Searching films with (001) faces that contain tellurium for the desired surface energy

The aim here is to find which of 10 films with (001) faces that contain tellurium has a surface energy of 0.537 J/m² within 0.030 J/m², calculating the surface energy with PBEsol in GPAW for one candidate at a time. Known from earlier work, the mean nearest-neighbour distance of each candidate appears in the table below.

| candidate | crystal structure | film | mean nearest-neighbour distance (Å) |
|---|---|---|---|
| CaTe(001) | rock salt | 18.9 Å | 3.122 |
| SnTe2(001) | Pa-3 | 11.2 Å | 2.854 |
| ReTe2(001) | Pa-3 | 13.1 Å | 2.622 |
| GeTe(001) | rock salt | 8.5 Å | 2.767 |
| MnTe2(001) | Pa-3 | 12.6 Å | 2.567 |
| Ag2Te(001) | P2_1/c | 15.2 Å | 2.767 |
| CoCuTe4(001) | P2_1/c | 9.5 Å | 2.513 |
| PdPtTe4(001) | P2_1/c | 6.6 Å | 2.674 |
| TeO2(001) | P4_32_12 | 5.6 Å | 1.891 |
| Rh3Te4(001) | C2/m | 5.9 Å | 2.580 |

Earlier results for films with (001) faces that contain tellurium show that those with a larger mean nearest-neighbour distance mostly have a lower surface energy, and this guided the choice of candidates.

For PdPtTe4(001), the first candidate, the calculated surface energy is 0.347 J/m². To raise the value, the search moves to a smaller mean nearest-neighbour distance and takes CoCuTe4(001) (2.513 Å), which gives 0.543 J/m². This is the crystal that was sought, and the search ends here.